Among 10 films with (0001) faces that contain oxygen, we looked for a crystal whose electron affinity came to 2.05 eV, to within 0.10 eV, running LDA in GPAW for one candidate at a time.

Here is the band gap for each candidate, as known from earlier calculations.

\begin{tabular}{lrrr}
\hline
candidate & crystal structure & film & band gap (eV) \\
\hline
SrCd2Sn3O9(0001) & – & 15 Å, Sr at the surface & 1.7 \\
In2O3(0001) & R-3c & 4.8 Å & 1.2 \\
Ga2O3(0001) & R-3c & 6.7 Å & 3.1 \\
GeO2(0001) & P3\_121 & 9.4 Å & 2.9 \\
LuOF(0001) & R-3m & 18.6 Å & 4.6 \\
Al2O3(0001) & R-3c & 6.5 Å & 5.0 \\
CdSnO3(0001) & – & 15 Å, Cd at the surface & 1.5 \\
MgCd2Sn3O9(0001) & – & 15 Å, Mg at the surface & 1.7 \\
ZnCd2Sn3O9(0001) & – & 15 Å, Zn at the surface & 1.6 \\
MgSnO3(0001) & R-3 & 18.6 Å & 3.0 \\
\hline
\end{tabular}

Earlier work on films with (0001) faces that contain oxygen had shown that a larger band gap mostly meant a smaller electron affinity, so we chose accordingly. Our first calculation was for MgCd2Sn3O9(0001) and gave an electron affinity of 4.72 eV. That was too high, so the next crystal had a larger band gap. It was LuOF(0001), with 4.6 eV, and it gave 2.25 eV. A straight line through the last two results put the target at a band gap of about 4.8 eV. Of the crystals left, Al2O3(0001) came nearest, with 5.0 eV, and it gave 2.05 eV. That matched the target of 2.05 eV, and the search ended after three runs.